**Finding the pressure at which H5SeC9ClO (P-1) reaches a given minimum direct gap**

The problem is to find the pressure at which the minimum direct gap of H5SeC9ClO (P-1) reaches 1.10 eV, within 0.01 eV. Calculations with SCAN+rVV10 in VASP are used to answer it. Before these calculations, the structures were relaxed with a different method, r2SCAN+D3(BJ). The admissible settings for a run are 0, 1, 2 and 4 GPa. No other values can be treated.

Starting at 0 GPa, we obtain 1.32 eV.

The first run was made at the extreme setting, and the value obtained is too high. Only settings on one side remain, so 1 GPa is taken next. It gives 1.24 eV.

A straight line through the last two runs reaches the target at about 2.7 GPa. The nearest available setting is 2 GPa, which gives 1.18 eV.

A linear estimate from the last two results places the target near 3.3 GPa. We therefore run at 4 GPa, the nearest setting available, and obtain 1.10 eV.

The result is within the tolerance, so the target of 1.10 eV is met and no further runs are needed.